We look for a crystal among 11 crystals that contain germanium with a minimum direct gap of 2.22 eV, to within 0.20 eV. Each candidate is calculated separately, using G0W0@PBE in VASP 6.6.1. Before these calculations, the structures had been relaxed with LDA.

Each candidate's mean atomic mass is known in advance. The values are:

\begin{tabular}{lrr}
\hline
candidate & structure & mean atomic mass (u) \\
\hline
GeO2 & I4\_1/amd & 35 \\
Si3GeO8 & C2/m & 24 \\
GeO2 & P4\_2/mnm & 35 \\
ZrGeO4 & I-4m2 & 38 \\
SiGeSn2O8 & C2/m & 39 \\
SiGeO4 & Pmn2\_1 & 27 \\
MgGeN2 & R3m & 31 \\
HfPtGe & half-Heusler & 149 \\
TiPtGe & half-Heusler & 105 \\
Mg2SiGeO6 & R3 & 25 \\
GeS2 & I-42d & 46 \\
\hline
\end{tabular}

To choose the next candidate, the workflow relies on earlier results for crystals that contain germanium: in these, a higher mean atomic mass mostly comes with a smaller minimum direct gap. First up is SiGeO4, with a result of 5.77 eV. The target lies below this result, so the search continues with TiPtGe, which has a higher mean atomic mass of 105 u. It yields 2.31 eV. This is the crystal the search was looking for.